For Ga2In2Se3S (P3m1), the strain along [11-20] under uniaxial stress is sought at which a minimum direct gap of 0.47 eV is obtained, with a tolerance of 0.01 eV. All runs were carried out with PBEsol in Quantum ESPRESSO. The geometries were not relaxed in these calculations but had been optimized earlier with PBE+D3(BJ). Only the settings -3, -2, -1 and 0 % could be sampled in the runs.

At 0 %, a value of 0.34 eV is obtained.
A value that was too low was obtained at the extreme setting used first, so that only one side of the range was left to be searched. The calculation with -2 % gave 0.46 eV.
This result meets the target within the tolerance. The search was accordingly concluded, two runs having been made in all.